Among 14 crystals of three elements, one is wanted with a band gap of 2.172 eV, give or take 0.100 eV. The band gap comes from TPSS calculations in VASP 6.6.1, run for one candidate at a time. All calculations start from structures that had already been relaxed with PBE.

The table below gives the known mean atomic mass for each candidate.

\begin{tabular}{lrr}
\hline
candidate & structure & mean atomic mass (u) \\
\hline
TiSiC2 & R3m & 25 \\
ScAlN2 & P-3m1 & 25 \\
W2MoO9 & Cmmm & 51 \\
YAl3O6 & C2/m & 27 \\
Hg2AsBr & P3m1 & 139 \\
FeNiGe & P6\_3/mmc & 62 \\
NaAgSn & P6\_3/mmc & 83 \\
Si2Ge3Sn & I-4m2 & 65 \\
BiSbO4 & P-4m2 & 66 \\
TiAlSb2 & P-4m2 & 80 \\
ZrHf3N4 & Pm-3m & 85 \\
CaMgO2 & P4/mmm & 24 \\
Zr3Si3N8 & P-6 & 34 \\
Zn3CdTe4 & Amm2 & 102 \\
\hline
\end{tabular}

Among crystals of three elements, a higher mean atomic mass has mostly gone with a smaller band gap in earlier results. That is a useful guide for picking the next candidate.

Starting with NaAgSn, the calculation gives 0.000 eV. The value falls short, so the search turns to YAl3O6, whose mean atomic mass is lower at 27 u. Its result is 4.543 eV. A linear estimate based on the last two results gives a mean atomic mass of about 56 u. Since W2MoO9 is nearest among those left, at 51 u, it is calculated next and gives 0.245 eV. The last two results, joined by a straight line, suggest a mean atomic mass of about 40 u. Next is therefore Zr3Si3N8, at 34 u, the nearest remaining candidate, giving 2.184 eV. That is close enough to 2.172 eV, which makes this the crystal the search was after.